For AgW (Cmmm), we look for the pressure that brings the lattice parameter a to 3.0501 Å, to within 0.0010 Å, using EAM calculations in LAMMPS. Runs can be done only at 0, 2.5, 5 and 7.5 GPa, and at no other settings.

The search opens with a run at 5 GPa. The result is 3.0585 Å. The current value is too high. It is known that pressure usually shortens the lattice parameters, so 7.5 GPa is the sensible next setting. It gives 3.0500 Å. Close enough to 3.0501 Å, so no further runs are needed.